Crystals that contain lanthanum with a target band gap: a computational search

Among 14 crystals that contain lanthanum, we seek one with a band gap of 3.8 eV within 0.2 eV. The band gap is calculated for one candidate at a time with r2SCAN in the unnamed plane-wave code.

Earlier calculations provide the volume per atom for every candidate, as summarised in the following table.

| candidate | volume per atom (Å³) |
|---|---|
| LaFeAsSe (P4/nmm) | 20.411 |
| La2NiO4 (I4/mmm) | 13.408 |
| La3InO (Pm-3m) | 26.305 |
| LiLaGe (P6_3mc) | 23.608 |
| LaCd2Ge2 (P-3m1) | 25.042 |
| La3ZrO (Pm-3m) | 26.399 |
| LaInO3 (R-3c) | 14.077 |
| LaY2Cu3O6 (C2/m) | 16.196 |
| LaCN (C2/m) | 17.182 |
| La2LuAl3O9 (P-3m1) | 10.505 |
| LaLuO3 (R-3c) | 14.739 |
| KLaTi2O6 (Fm-3m) | 11.876 |
| LaTiAl4 (P6/mmm) | 20.130 |
| La4CdS6O (P6_3mc) | 22.756 |

Within crystals that contain lanthanum, a larger volume per atom has mostly been found together with a smaller band gap in previous results, and this observation informs which candidate is examined next. The search starts with KLaTi2O6, which gives 2.2 eV. With the result too low, La2LuAl3O9 is selected for its smaller volume per atom (10.505 Å³). Its calculated value is 3.9 eV. This identifies the crystal sought, and no further candidates need to be examined.